# Finding the share of Al replaced by Sc that sets the volume per atom of MgZnAl4O8 (F-43m)

The task is to find the share of Al replaced by Sc at which MgZnAl4O8 (F-43m) has a volume per atom of 10.688 Å³, within 0.100 Å³. Each trial is a rigid-ion Morse calculation in LAMMPS. Runs are available at 0, 25, 50, 75 and 100 % only, so the answer must be sought among these settings.

A first calculation at 75 % yields 11.342 Å³.

This is too high, and a single run cannot tell us which way to go, so a second run is made at 50 %. It gives 10.715 Å³. This is within the tolerance, so the search stops here.